# Search over biaxial strain in the (001) plane for the minimum direct gap of Na2S (antifluorite)

Target: minimum direct gap of Na2S (antifluorite) at 2.49 eV ± 0.01 eV. Variable: biaxial strain in the (001) plane. Method PBEsol, program ABINIT. Runs are available only at -2, -1, 0, +1 and +2 %.

Run 1, at +2 %: 2.29 eV.
Result of the first run is below the target. That run already sat at the limit of the range, so the search can only move one way. 0 % gives 2.42 eV.
Estimate by straight line: -1.1 %. Next run at -1 %: 2.46 eV.
A line through the last two results gives about -1.8 %. Nearest setting is -2 %, result 2.49 eV.
The result is close enough to 2.49 eV. Search ends.